For ZrTi3O8 (C222), we search for the strain along [001] under uniaxial stress that gives a transverse strain of 1.294 % within 0.100 %, calculating each setting with rigid-ion Morse in LAMMPS. Keep in mind that calculations are available only at -3, -1.5, +1.5 and +3 %, so the answer has to be one of these settings.

At -1.5 %, the first calculation yields 0.599 %. So far the result is too low. Recall that a crystal that is stretched in one direction usually shrinks across it. Following that, we try -3 % next and obtain 1.250 %. This meets the target of 1.294 % within the tolerance, so no further runs are needed.